Matching a required mean nearest-neighbour distance among crystals of space group F-43m that contain chlorine

One at a time, candidates from 9 crystals of space group F-43m that contain chlorine are calculated with MACE-MPA-0 in MACE 0.3.16 until one shows a mean nearest-neighbour distance of 2.752 Å, within 0.010 Å. Below, each candidate is listed with its mean atomic mass, which is already known.

| candidate | mean atomic mass (u) |
|---|---|
| NaClO4 | 20 |
| CsKSnCl6 | 56 |
| CsRbAgAuCl6 | 74 |
| Cs8BrN2Cl | 101 |
| CsRbPtCl6 | 70 |
| RbKInCuCl6 | 52 |
| CsRbAgAsCl6 | 61 |
| CsRbAgBiCl6 | 75 |
| CsRbAgSbCl6 | 66 |

Earlier results for crystals of space group F-43m that contain chlorine show that those with a higher mean atomic mass mostly have a larger mean nearest-neighbour distance. This relation guides the choice among the candidates.

The first candidate is CsRbAgSbCl6, whose mean nearest-neighbour distance comes out as 2.915 Å. To bring the value down, a crystal with a lower mean atomic mass is needed. CsKSnCl6, with 56 u, gives 2.749 Å. It is thus the crystal that was looked for.